The question is which biaxial strain in the (001) plane gives SiO2 (C2) a volume per atom of 17.02 Å³, with a tolerance of 0.06 Å³. Runs with r2SCAN in VASP settle it. The setting must come from the list -4.5, -3, -1.5 and 0 %, as these are the only values at which a run is possible.

The first run, at -3 %, gives 16.41 Å³.

So far the value is too low. Given that stretching a crystal usually gives it more volume, the search turns to 0 %, where the calculation yields 17.06 Å³. With this value inside the tolerance, the search stops. It takes two runs in all.